Be (hcp): choice of pressure for a target minimum optical phonon frequency

PBEsol calculations in GPAW are used to find the pressure that gives Be (hcp) a minimum optical phonon frequency of 479.17 cm⁻¹. A result within 2.00 cm⁻¹ counts as a match. No setting other than 0, 4, 8, 12 and 16 GPa is open for a run.

The first run, at 12 GPa, gives 500.53 cm⁻¹. Too high. A single run cannot show the direction, so 16 GPa is tried next. It gives 509.94 cm⁻¹.

The last two points, joined by a straight line, meet the target at about 2.9 GPa. The closest setting on offer is 4 GPa. There the value is 479.48 cm⁻¹. This is within the tolerance of the target. The search ends.